Target: a bulk modulus of 79 GPa, within 7 GPa. Candidates: 12 crystals of space group C2/m. Each is calculated in turn with PBE in the unnamed code.

Volume per atom for each candidate, from earlier calculations:

| candidate | volume per atom (Å³) |
|---|---|
| Ti2AlN3 | 9.291 |
| KHf2BiO6 | 18.599 |
| Sc3AlN4 | 10.780 |
| W2MoSi6 | 13.644 |
| Hf2V2WMo | 17.246 |
| Ti2V2WMo | 15.995 |
| Sc6AlN7 | 11.106 |
| Zn2Cd2SiGeS8 | 20.381 |
| Zr2V2WMo | 17.533 |
| NbMo3N4 | 10.268 |
| TaWSi2Ge2 | 15.054 |
| Al2Cu2Pt | 13.693 |

For crystals of space group C2/m, earlier results indicate that the bulk modulus is mostly lower where the volume per atom is larger. The search uses this to decide which candidate to try.

Run 1 is Ti2AlN3. Its bulk modulus comes out as 262 GPa.

Too high. Next is a crystal with a larger volume per atom, KHf2BiO6 at 18.599 Å³. Result: 80 GPa.

This is the one that was looked for, with the target of 79 GPa met.